The target was a band gap of 2.56 eV, within 0.07 eV, and the candidates were 10 crystals of three elements. I calculated them one at a time with PBE0 in VASP 6.6.1. The crystal structures had been relaxed with PBEsol before these calculations. The table below gives the known mean atomic mass of each candidate.

| candidate | structure | mean atomic mass (u) |
|---|---|---|
| BaAg2S2 | P-3m1 | 83 |
| Cd3Te2Se | Imm2 | 112 |
| Ge3Sn3N8 | P-6 | 49 |
| Zn3Se2S | I-4m2 | 64 |
| HfNiGe | half-Heusler | 103 |
| ZnCdTe2 | P3m1 | 108 |
| ZnCdSe2 | P-4m2 | 84 |
| HfGeO3 | cubic perovskite | 60 |
| Ru4Te5Se3 | R3 | 107 |
| Li6Br3N | Fm-3m | 30 |

I relied on a trend seen in earlier results for crystals of three elements: a higher mean atomic mass mostly came with a smaller band gap. The search began with HfNiGe, for which I got 1.41 eV. The result fell short, so the next pick was Zn3Se2S, which has a lower mean atomic mass (64 u). That gave 3.41 eV. From a linear estimate based on the last two results, the target corresponded to a mean atomic mass of roughly 81 u. The closest remaining candidate was BaAg2S2, at 83 u, which gave 2.73 eV. A straight line through the last two results put the target at a mean atomic mass of about 88 u. Of the crystals left, ZnCdSe2 came nearest (84 u), and it gave 2.56 eV. With this crystal inside the tolerance, the search was complete after four runs.